Finding the pressure that gives CuSbF4 (Cmmm) a chosen change in volume per atom

PW91 calculations in SIESTA 5.4.2 are used to find the pressure at which the change in volume per atom of CuSbF4 (Cmmm) equals −7.2 % to within 0.3 %. Runs are available at 2, 4, 6 and 8 GPa and at no other settings.

We begin at 2 GPa and obtain −2.8 %. With the first run at a limit of the range and its value too high, the remaining choices all lie on one side. The run at 6 GPa yields −7.1 %. With this result inside the tolerance, we stop after two runs.